Candidates are drawn from 10 crystals that contain phosphorus, and for each in turn the band gap is calculated with rev-vdW-DF2 in Quantum ESPRESSO 7.5. The aim is a value of 0.801 eV, within 0.050 eV. The crystal structures had previously been relaxed with r2SCAN.

The known mean atomic masses of the candidates are as follows.

```
candidate           mean atomic mass (u)
In4As3P (Amm2)                      89.4
Mo3P2 (P4/mbm)                      70.0
Al4In2SbAs3P2 (Cm)                  62.2
Na2PC2N (Pmm2)                      19.2
B6Sb5P (P31m)                       58.7
AlIn5As3P3 (P3m1)                   76.6
Al4As3P (Amm2)                      45.5
GaIn5As5P (P3m1)                    87.5
Al6SbAs3P2 (Cm)                     47.5
Ga4As3P (Amm2)                      66.8
```

Within crystals that contain phosphorus, earlier work shows that a smaller band gap is mostly found together with a higher mean atomic mass, and candidates are chosen accordingly.

In4As3P is taken first. Its band gap is 0.000 eV. With the result below the target, Ga4As3P follows, having a mean atomic mass of 66.8 u, which is lower. Its result is 0.553 eV. A linear estimate from the last two results places the target near a mean atomic mass of 56.7 u. The closest remaining candidate is B6Sb5P, at 58.7 u, which yields 0.795 eV. This crystal meets the target within the tolerance and is the one sought, found after three runs.